This section looks for a density of 8.7 g/cm³ among 10 crystals of space group F-43m, with a tolerance of 0.3 g/cm³. Calculations use PET-MAD-S 1.6 in UPET and are done one by one. The table below gives the known mean atomic mass for each candidate.

| candidate | mean atomic mass (u) |
|---|---|
| KLaTiNbO6 | 41 |
| CsNaGeCl6 | 49 |
| NaLuRhSb | 106 |
| HfTaAl4 | 78 |
| Ge5SnN8 | 42 |
| KAl2Ga | 41 |
| ScTiIr4 | 144 |
| LuYCuOs | 129 |
| Al5AgTe8 | 90 |
| Cu4PdSn | 80 |

Earlier data on crystals of space group F-43m show a trend. A higher mean atomic mass mostly comes with a higher density.

1. We start with CsNaGeCl6, which gives 2.7 g/cm³.
2. The result falls short of the target. We move to NaLuRhSb, with a higher mean atomic mass of 106 u, and get 9.2 g/cm³.
3. Drawing a straight line through the last two results gives a mean atomic mass near 102 u. Next is Al5AgTe8, with 90 u. It gives 5.3 g/cm³.

The search stopped after three runs. According to the results and the search rule, the wanted mean atomic mass lies between 90 u and 106 u. No untried candidate has a mean atomic mass in this range. The closest result was 9.2 g/cm³, for NaLuRhSb.